Finding the strain along [010] under uniaxial stress for a set transverse strain in NbRh (Pmma)

At which strain along [010] under uniaxial stress does the transverse strain of NbRh (Pmma) come to -0.322 %, within 0.060 %? Calculations with r2SCAN in VASP answer this. Runs are possible at -2, -1, +1 and +2 % only.

Starting at -1 %, the calculation gives 0.269 %.

The current value is too high. It is known that a crystal that is stretched in one direction usually shrinks across it. This points the search to +1 %, and the run there gives -0.295 %.

This meets the target of -0.322 % within the tolerance, so no further run follows.